Among 11 crystals of space group I-42d that contain tellurium, we look for one whose elastic constant C33 equals 18 GPa to within 1 GPa. The elastic constant C33 is calculated with PBEsol in VASP, one candidate after another. From earlier calculations we already know the formation energy of each candidate, as listed in the following table.

| candidate | formation energy (eV/atom) |
|---|---|
| GaCuTe2 | -0.24 |
| AlAgTe2 | -0.30 |
| Hg2TeSe | -0.17 |
| B2TeC | 0.44 |
| NaAlTe2 | -0.62 |
| Cd2TeSe | -0.46 |
| Mg2TeS | -1.09 |
| Zn2TeSe | -0.52 |
| InCuTe2 | -0.22 |
| AlCuTe2 | -0.29 |
| Cd2TeS | -0.48 |

Among crystals of space group I-42d that contain tellurium, a higher formation energy has mostly gone together with a higher elastic constant C33 in earlier results. We use this trend to decide which candidate to try next.

We start with Zn2TeSe, whose elastic constant C33 comes out as 79 GPa.

Since the result is too high, NaAlTe2 comes next. Its formation energy of -0.62 eV/atom is lower. The calculation gives 17 GPa.

With this result inside the tolerance, we have found the crystal we were looking for.